Finding the biaxial strain in the (110) plane that gives TiTaRu2 (P4/mmm) a target Fermi velocity

This work finds, by PBEsol calculations with FLEUR, the biaxial strain in the (110) plane for which the Fermi velocity of TiTaRu2 (P4/mmm) equals 3.543 ×10⁵ m/s to within 0.010 ×10⁵ m/s. The accessible settings are limited to -2, -1, 0, +1 and +2 %.

Initially, at +2 %, the value is 3.592 ×10⁵ m/s.

Starting from the outermost setting produced a result that was too high. This leaves one side of the range, and +1 % is tried next, giving 3.549 ×10⁵ m/s.

Since this matches the target of 3.543 ×10⁵ m/s within the tolerance, no further runs are needed.